Calculations with LDA (VWN) in FLEUR are carried out on 13 crystals of three elements, one at a time, to find one with a minimum direct gap of 1.133 eV, within 0.100 eV. The atomic positions and cell parameters were fixed at the result of a preceding relaxation with r2SCAN+rVV10.

The known values of mean atomic mass for the candidates are given below.

\begin{tabular}{lrr}
\hline
candidate & structure & mean atomic mass (u) \\
\hline
Ge2P2Te5 & P-3m1 & 93.91 \\
W2TeSe3 & P3m1 & 122.03 \\
MoTeSe & P6\_3mc & 100.84 \\
Ge3Te2Se & P3m1 & 92.01 \\
PbBi2Te4 & R-3m & 162.22 \\
SnPbF4 & C222\_1 & 66.98 \\
PdGeS3 & C2/m & 55.05 \\
GeBi2Te4 & R-3m & 143.00 \\
Ge2Bi2Te5 & P-3m1 & 133.47 \\
CdGeO2 & P4/nmm & 54.26 \\
PbICl & Pnma & 123.18 \\
SnSb2Te4 & R-3m & 124.66 \\
SnPbF4 & P4/nmm & 66.98 \\
\hline
\end{tabular}

Among crystals of three elements, a higher mean atomic mass has mostly been found together with a smaller minimum direct gap in earlier results, and the search is directed accordingly.

1. Starting with PdGeS3, the result obtained is 1.313 eV.
2. Since the result exceeds the target, the next candidate should have a higher mean atomic mass. SnPbF4 (C222_1), at 66.98 u, is selected and yields 3.064 eV.
3. Against the expected trend, SnPbF4 (C222_1) lies further from the target than before. The mean atomic mass evidently does not determine the result alone, and the search proceeds. Since the result exceeds the target, the next candidate should have a higher mean atomic mass. SnSb2Te4, at 124.66 u, is selected and yields 0.186 eV.
4. On a linear estimate from the last two results, the target corresponds to a mean atomic mass of about 105.68 u. The candidate nearest to this is MoTeSe, at 100.84 u, and the calculation gives 1.211 eV.

The value agrees with the target of 1.133 eV within the tolerance, so this crystal is the one being looked for.